### Finding a crystal with a chosen minimum direct gap among crystals that contain tantalum

Calculations with HSE03 in the unnamed plane-wave code are made for one candidate after another, to find which of 11 crystals that contain tantalum has a minimum direct gap of 2.5 eV within 0.1 eV. Structural relaxation had been carried out earlier with PBE, not with the method of these calculations.

The following table lists the mean atomic mass of each candidate, which is already known.

```json
[
  {"candidate": "LuTaO4 (P2/c)", "mean atomic mass (u)": 69.99},
  {"candidate": "ScTaPb2O6 (Amm2)", "mean atomic mass (u)": 73.63},
  {"candidate": "K2TaVO6 (P4/mmm)", "mean atomic mass (u)": 40.61},
  {"candidate": "Ca2TaSbO6 (I4/m)", "mean atomic mass (u)": 47.89},
  {"candidate": "TaInO4 (P2/c)", "mean atomic mass (u)": 59.96},
  {"candidate": "YTaO4 (P2/c)", "mean atomic mass (u)": 55.64},
  {"candidate": "SrLi2Ta2O7 (I4/mmm)", "mean atomic mass (u)": 47.95},
  {"candidate": "LuYTa2O8 (C2)", "mean atomic mass (u)": 62.81},
  {"candidate": "LiTa2HO6 (R3)", "mean atomic mass (u)": 46.58},
  {"candidate": "K2TaSbO6 (P4/mmm)", "mean atomic mass (u)": 47.69},
  {"candidate": "ScTaO4 (C2/c)", "mean atomic mass (u)": 48.32}
]
```

Previous calculations on crystals that contain tantalum show a tendency for the minimum direct gap to be larger when the mean atomic mass is higher, and this informs the selection.

The search begins with K2TaSbO6. Its minimum direct gap is calculated as 2.3 eV.

As the value is below the target, ScTaO4 is tried next, having a higher mean atomic mass (48.32 u). It yields 5.3 eV.

The value lies above the target. The next candidate has a lower mean atomic mass: Ca2TaSbO6, at 47.89 u, which gives 2.4 eV.

This lies within the tolerance of the target, and the crystal is the one looked for. The search ends after three runs.